### A target band gap among crystals of space group Pm

We searched 9 crystals of space group Pm for a band gap of 2.47 eV (tolerance 0.10 eV), calculating one candidate after another with PBE in ABINIT. All structures were relaxed with PBEsol before these calculations.

For all candidates the mean atomic mass is already available:

| candidate | mean atomic mass (u) |
|---|---|
| Ni2PdIrSi4 | 66.0 |
| NiPd4PtSi3 | 84.9 |
| La2LuScO6 | 59.4 |
| Ga2In2SbAs2P | 84.0 |
| AlGa7As5P3 | 61.4 |
| Pd4PtRuSi3 | 89.6 |
| La2Br3Cl3 | 78.0 |
| NbWSi3Ge | 72.3 |
| Y2Br3Cl3 | 65.5 |

The choice is guided by earlier results for crystals of space group Pm: in these, a higher mean atomic mass usually comes with a smaller band gap. The search starts with Ga2In2SbAs2P, giving 0.00 eV. Below the target, hence a lower mean atomic mass: La2LuScO6, with 59.4 u, gives 3.49 eV. Linearly, the target should lie at a mean atomic mass of about 66.6 u. The nearest remaining crystal is Ni2PdIrSi4 (66.0 u), which gives 0.00 eV. A linear estimate from the last two points suggests a mean atomic mass near 61.3 u. The closest remaining candidate is AlGa7As5P3, at 61.4 u, giving 1.02 eV. The closest result was 3.49 eV, obtained for La2LuScO6. That is not close enough, as the results and the guiding rule indicate a mean atomic mass between 59.4 u and 61.4 u, and no candidate left untried lies in that range. The search therefore closes without a result.